**Matching a wanted volume per atom among crystals of three elements**

Among 11 crystals of three elements, we seek one whose volume per atom is 17.894 Å³, within 0.600 Å³. Calculations with PBEsol in ABINIT check the candidates one at a time.

For each candidate, the table shows its known mean atomic mass.

| candidate | mean atomic mass (u) |
|---|---|
| YPdBi (half-Heusler) | 134.8 |
| TaMoN2 (P-6m2) | 76.2 |
| Si3GeO8 (Immm) | 23.7 |
| Ge2SnO6 (C2) | 40.0 |
| ZnPt6Sn (Fm-3m) | 169.3 |
| YInCu2 (Heusler) | 82.7 |
| Y2Al3N5 (Immm) | 32.9 |
| ZrTiO4 (Cmmm) | 33.8 |
| GaIn3N4 (Pm) | 58.8 |
| Hg2TeS (P3m1) | 140.2 |
| YAlO3 (R-3c) | 32.8 |

Earlier results give a useful hint, at least for crystals of three elements. The mean atomic masses and volumes per atom mostly move together. So a candidate with a higher mean atomic mass likely has a larger volume per atom.

1. The search begins with GaIn3N4. The calculation gives 14.420 Å³.
2. The result is below the target. We turn to a crystal with a higher mean atomic mass: YInCu2, at 82.7 u. Its result is 17.481 Å³.

This is the crystal the search was looking for.